The task here is to find the biaxial strain in its plane at which the minimum direct gap of BiSbSe3 (single layer) comes to 1.43 eV, within 0.01 eV. We answer it by calculation with HSE06 in VASP. Before these calculations were made, the structures were relaxed with PBEsol, a different method. Calculations are available only at the following settings: 0, +1, +2 and +4 %.

At 0 %, the starting point, the result is 1.48 eV. A value that is too high at the very edge of the range leaves only one side to search. Of the settings on that side, +1 % comes next. It gives 1.46 eV. A linear estimate from the last two runs places the target near +2.5 %. We take the nearest available setting, +2 %, and obtain 1.43 eV. The result meets the target of 1.43 eV within the tolerance, which ends the search after three runs.